**Tuning the density of Y2ScInN4 (P2/m) through the biaxial strain in the (010) plane**

I wanted to find the biaxial strain in the (010) plane at which Y2ScInN4 (P2/m) has a density of 6.280 g/cm³ (tolerance 0.007 g/cm³), so I ran MACE with MACE-MPA-0+D3(BJ) at several settings. Of all the settings, only -1.5, -1, -0.5 and 0 % are open to me for runs.

The first calculation was at 0 %. It came out at 6.234 g/cm³. The value so far was too low. Since stretching a crystal usually lowers its density, I knew which side to go to, and the next run at -1 % gave 6.326 g/cm³. A linear estimate from the two latest runs gives about -0.50 %. The nearest available setting is -0.5 %, and there the result was 6.280 g/cm³. That falls within the tolerance, so I did not need further runs. It took three runs in all.